Our target is a Drude plasma energy of 8.7 eV, with a tolerance of 0.1 eV, somewhere among 9 crystals of the CsCl type. We calculate the candidates one by one with vdW-DF-cx in VASP 6.6.1.

The table below lists the Fermi velocity of every candidate, as known from earlier calculations.

```json
[
  {"candidate": "AlNi", "mean Fermi velocity (×10⁵ m/s)": 7.1},
  {"candidate": "GaRu", "mean Fermi velocity (×10⁵ m/s)": 4.9},
  {"candidate": "AlRu", "mean Fermi velocity (×10⁵ m/s)": 5.6},
  {"candidate": "AlRh", "mean Fermi velocity (×10⁵ m/s)": 5.2},
  {"candidate": "TaMo", "mean Fermi velocity (×10⁵ m/s)": 8.0},
  {"candidate": "MgAu", "mean Fermi velocity (×10⁵ m/s)": 13.1},
  {"candidate": "AlCo", "mean Fermi velocity (×10⁵ m/s)": 3.2},
  {"candidate": "TiMo", "mean Fermi velocity (×10⁵ m/s)": 4.2},
  {"candidate": "NbMo", "mean Fermi velocity (×10⁵ m/s)": 8.5}
]
```

Among crystals of the CsCl type, a higher Fermi velocity has mostly gone with a higher Drude plasma energy in earlier results, and the search uses this to choose the next candidate.

For the first candidate, NbMo, the calculation gives 8.4 eV.

Since the value is too low, we pick MgAu, whose Fermi velocity is higher at 13.1 ×10⁵ m/s. The calculation gives 8.8 eV.

This is the crystal the search was looking for.